## Biaxial strain in the (0001) plane needed for a chosen mean nearest-neighbour distance in Si5GeN8 (R-3m)

We look for the biaxial strain in the (0001) plane at which Si5GeN8 (R-3m) has a mean nearest-neighbour distance of 1.8060 Å, within 0.0020 Å. The runs use PBEsol in VASP 6.6.1. We can only run the calculations at -3, -2, -1 and 0 %.

Starting at 0 % yields 1.8172 Å. The value so far is too high. Since stretching a crystal usually moves its atoms apart, the next setting is -1 %. It gives 1.8059 Å. The value is close enough. The search ends after two runs. For exactly 1.8060 Å, interpolation gives about -0.99 %.